### Data on crystals of four elements: selection by volume per atom

Sought: a crystal among 13 crystals of four elements whose volume per atom is 11.325 Å³, within 0.700 Å³. The volume per atom is obtained with MACE-MPA-0 in MACE 0.3.16, for one candidate at a time.

For all candidates, the mean atomic mass is known beforehand. The values are listed below.

```
candidate    structure  mean atomic mass (u)
ScGe2Sb3Se8       C222                  84.8
Al2InSb2As          Cm                  81.2
LaYSc2O6         Fm-3m                  41.4
La3Si2N3O4        Immm                  48.2
KHf2BiS6        P4/mmm                  79.7
CoPtRuSi6         Cmcm                  58.2
Mg2ZnHgO4         P4mm                  47.3
ScNbGa2Sb2        Amm2                  86.8
CaPbSb4O12       P-31m                  51.5
V4Fe7RhSi4       P-43m                  50.6
La2HfNiO6       P4/mmm                  61.1
Cs2SnPbCl6      P4/mmm                  80.4
ZnBeCd2Se4          Pm                  76.9
```

Earlier results for crystals of four elements show that those with a higher mean atomic mass mostly have a larger volume per atom. This was used to guide the choice of candidates.

For the first candidate, CoPtRuSi6, a value of 14.804 Å³ is found. The last value lies above the target. Moving to a lower mean atomic mass, CaPbSb4O12 (51.5 u) is calculated, and 14.562 Å³ is obtained. Since the value is too high, a candidate with a lower mean atomic mass is chosen. Mg2ZnHgO4 (47.3 u) gives 11.830 Å³. The target of 11.325 Å³ is matched within the tolerance by this crystal, and the search was closed after three runs.